Problem: at which strain along [0001] under uniaxial stress does the minimum direct gap of GaN (wurtzite) reach 2.109 eV, within 0.002 eV? Calculations with PBE+D3(BJ)+SOC in GPAW answer this. The crystal structures had been relaxed with PBEsol beforehand. Admissible settings: -2, -1, 0, +1 and +2 %. No intermediate values can be computed.

A first calculation at 0 % returns 2.052 eV. Since the value is below the target and one run gives no direction, the next run is at +2 %. The result is 1.863 eV.

From the last two runs, a straight line puts the target near -0.6 %. Taking the closest setting, -1 %, gives 2.103 eV. The step was in the right direction but too small. At -2 %, further along, the value is 2.108 eV. The tolerance is met, so no further run is needed.